I searched for the pressure that gives Co2PCl (R3m) a mean nearest-neighbour distance of 2.1861 Å, accepting a deviation of 0.0008 Å. All runs used rev-vdW-DF2 with VASP. Please keep in mind that only 0, 1, 2 and 4 GPa can be computed. Intermediate settings are not accessible.

At 0 GPa, the calculation gives 2.2020 Å. Because pressure usually brings the atoms closer together, and the current value is too high, the appropriate next step is 2 GPa. The run there gives 2.1938 Å. A straight line through the last two runs reaches the target at about 3.9 GPa. The nearest available setting is 4 GPa, which gave 2.1865 Å. This meets the target within the tolerance. The search is complete after three runs.

The full set of runs, in the order in which they were carried out, is given below.

```
pressure (GPa)	mean nearest-neighbour distance (Å)
0	2.2020
2	2.1938
4	2.1865
```